The aim was a uniaxial stress of −0.139 GPa for CdTe (zinc blende), with a tolerance of 0.030 GPa, reached by varying the strain along [001] under uniaxial stress. All runs were done in GPAW at the SCAN level. Runs were available for -1, -0.5, +0.5 and +1 %, and only for these.

At +0.5 %, the starting point, the result was 0.128 GPa. The value so far was too high. Because more stretching needs more tensile stress, the next run used −0.5 %, which gave −0.125 GPa. The result lay within the tolerance of the target, so no further runs were made.